# Search over share of Ag replaced by Na for a target volume per atom in AgCl (rock salt)

At which share of Ag replaced by Na does AgCl (rock salt) reach a volume per atom of 20.42 Å³, to within 0.09 Å³? This is settled by PBEsol calculations run in VASP. Only 0, 25, 50 and 100 % are available as settings for the runs.

Starting point 50 % yields 20.77 Å³. The value lies above the target. Since one run cannot tell which direction helps, a second is made at 100 %, with 21.88 Å³.

A straight line through the last two runs reaches the target near 34 %. The nearest available setting is 25 %, which gives 20.43 Å³. That is within tolerance, so the search stops here.